At what biaxial strain in the (11-20) plane does the density of ZrBeSi (P6_3/mmc) come to 5.240 g/cm³, within 0.010 g/cm³? The runs below, done with PBEsol in Quantum ESPRESSO, answer this. I should say that runs are possible at -3, -2, -1 and 0 % and at nothing in between.

I started at 0 %, which gave 4.993 g/cm³. Up to now the value is too low. It is known that stretching a crystal usually lowers its density. Following that, the search moves on to -2 %, where the result is 5.154 g/cm³. Drawing a straight line through the last two results puts the target at roughly -3.1 %. The closest setting I could use was -3 %, and it gave 5.237 g/cm³. That meets the target within the tolerance, so there was no need to go further. In all, the search used three runs.